# Finding the biaxial strain in the (001) plane that gives Ti3VSi2Ge2 (Pmmm) the wanted density

At what biaxial strain in the (001) plane does the density of Ti3VSi2Ge2 (Pmmm) come to 5.412 g/cm³, within 0.009 g/cm³? This is settled by calculations with the unnamed plane-wave code using PBE. Because runs can be performed only at -1.6, -0.8, 0, +0.8 and +1.6 %, the discussion that follows is confined to these settings.

The opening run is made at 0 % and returns 5.458 g/cm³. The result so far was too high, and since stretching a crystal usually lowers its density, the next run used +1.6 %, which gave 5.371 g/cm³.

Drawing a straight line through the last two points suggests roughly +0.85 %, so the run is made at the nearest setting, +0.8 %, which yields 5.414 g/cm³. This lies within the tolerance, and the search ended there.